We looked for a crystal among 15 crystals that contain oxygen whose density is 11.7 g/cm³, within 0.3 g/cm³, calculating one candidate at a time using PET-OMAD-S in UPET. The mean atomic mass of every candidate is already known and is listed below.

```json
[
  {"candidate": "WMo2TeO12", "structure": "Cm", "mean atomic mass (u)": 43},
  {"candidate": "Mg2SiO4", "structure": "spinel", "mean atomic mass (u)": 20},
  {"candidate": "Na4TiP2O9", "structure": "Cmme", "mean atomic mass (u)": 22},
  {"candidate": "MgV2O6", "structure": "C2/m", "mean atomic mass (u)": 25},
  {"candidate": "WMoO6", "structure": "R-3m", "mean atomic mass (u)": 47},
  {"candidate": "PtO2", "structure": "rutile", "mean atomic mass (u)": 76},
  {"candidate": "SrWO4", "structure": "I4_1/a", "mean atomic mass (u)": 56},
  {"candidate": "TaNO", "structure": "P2_1/c", "mean atomic mass (u)": 70},
  {"candidate": "Al2GaInO6", "structure": "R3", "mean atomic mass (u)": 33},
  {"candidate": "MgZn5O6", "structure": "C222", "mean atomic mass (u)": 37},
  {"candidate": "LiNbO3", "structure": "Cmcm", "mean atomic mass (u)": 30},
  {"candidate": "NaLiSO", "structure": "P3m1", "mean atomic mass (u)": 19},
  {"candidate": "SbO2", "structure": "C2/c", "mean atomic mass (u)": 51},
  {"candidate": "Sr2SO", "structure": "P4/mmm", "mean atomic mass (u)": 56},
  {"candidate": "NbSO", "structure": "Cmmm", "mean atomic mass (u)": 47}
]
```

Within crystals that contain oxygen, the mean atomic mass and the density have mostly risen together in earlier results: a higher mean atomic mass, a higher density. That helps decide where to look.

The search begins with SrWO4, which gives 6.4 g/cm³. That is too low, so a crystal with a higher mean atomic mass comes next: PtO2, with a mean atomic mass of 76 u. It gives 11.6 g/cm³. That matches the target of 11.7 g/cm³, and the search ends with this crystal.